# Aluminium-doped crystals selected by their maximum gap near the Fermi level

Among 16 aluminium-doped crystals, we search for one whose maximum gap near the Fermi level equals 3.20 eV to within 0.10 eV. Each candidate is calculated in turn with PBEsol in VASP 6.6.1.

As a starting point, the following table gives the distance to the site's neighbours of each candidate, taken from earlier calculations.

```json
[
  {"candidate": "SiGeSn2O8", "crystal structure": "C2", "defect": "Al-doped, cell of 24 atoms", "mean distance to neighbours (Å)": 1.754},
  {"candidate": "Cd3HgS4", "crystal structure": "Amm2", "defect": "Al-doped, cell of 32 atoms", "mean distance to neighbours (Å)": 2.289},
  {"candidate": "Li2SiO3", "crystal structure": "Cmc2_1", "defect": "Al-doped, cell of 36 atoms", "mean distance to neighbours (Å)": 1.760},
  {"candidate": "Ga2In2GeO8", "crystal structure": "Cm", "defect": "Al-doped, cell of 26 atoms", "mean distance to neighbours (Å)": 1.948},
  {"candidate": "SiC5", "crystal structure": "P3m1", "defect": "Al-doped, +0.75% biaxial strain in the (0001) plane, cell of 54 atoms", "mean distance to neighbours (Å)": 1.878},
  {"candidate": "GaN", "crystal structure": "zinc blende", "defect": "Al-doped, cell of 32 atoms", "mean distance to neighbours (Å)": 1.897},
  {"candidate": "Si", "crystal structure": "diamond", "defect": "Al-doped, cell of 32 atoms", "mean distance to neighbours (Å)": 2.425},
  {"candidate": "MgZnCd2Se4", "crystal structure": "Cm", "defect": "Al-doped, cell of 32 atoms", "mean distance to neighbours (Å)": 2.423},
  {"candidate": "Ge2SiN4", "crystal structure": "P2_1/m", "defect": "Al-doped, cell of 28 atoms", "mean distance to neighbours (Å)": 1.844},
  {"candidate": "SnSe2O6", "crystal structure": "Pa-3", "defect": "Al-doped, cell of 36 atoms", "mean distance to neighbours (Å)": 1.895},
  {"candidate": "ZnSnO3", "crystal structure": "R32", "defect": "Al-doped, cell of 40 atoms", "mean distance to neighbours (Å)": 1.979},
  {"candidate": "YZnGaO4", "crystal structure": "R3m", "defect": "Al-doped, cell of 28 atoms", "mean distance to neighbours (Å)": 1.848},
  {"candidate": "Mg2ZnO3", "crystal structure": "P-3m1", "defect": "Al-doped, cell of 24 atoms", "mean distance to neighbours (Å)": 2.001},
  {"candidate": "ZrTiPb2O6", "crystal structure": "P4mm", "defect": "Al-doped, cell of 30 atoms", "mean distance to neighbours (Å)": 1.819},
  {"candidate": "Zn3SeS2", "crystal structure": "R3", "defect": "Al-doped, cell of 24 atoms", "mean distance to neighbours (Å)": 2.309},
  {"candidate": "Si3SnO8", "crystal structure": "C2", "defect": "Al-doped, cell of 24 atoms", "mean distance to neighbours (Å)": 1.732}
]
```

Earlier results for aluminium-doped crystals show that those with a larger distance to the site's neighbours mostly have a smaller maximum gap near the Fermi level. This trend guides the choice among the candidates. We begin with Al-doped YZnGaO4, for which the calculation gives 2.13 eV. This is too low, so a crystal with a smaller distance to the site's neighbours is chosen next: Al-doped Si3SnO8, with a distance to the site's neighbours of 1.732 Å. It gives 3.26 eV. Since this result falls within the tolerance, this is the crystal that was sought, found after two runs.